# Search over share of Se replaced by S for the target mean nearest-neighbour distance of Ga2TeSe (single layer)

For Ga2TeSe (single layer), the share of Se replaced by S is varied until the mean nearest-neighbour distance equals 2.505 Å within 0.002 Å. Each run is a PET-MAD-S 1.6 calculation in UPET. The accessible settings are limited to 0, 33.3, 66.7 and 100 %.

Starting at 100 %, the calculation gives 2.475 Å. The first run used an end setting of the range and the result was too low. Only settings on one side remain. The next run uses 33.3 %, which gives 2.492 Å. The last step went in the right direction but not far enough. The next run is at 0 %, further on. It gives 2.506 Å. This meets the target. Final setting: 0 %. Final value: 2.506 Å. Runs used: three runs. Interpolating between the runs places the exact value of 2.505 Å near 2.4 %.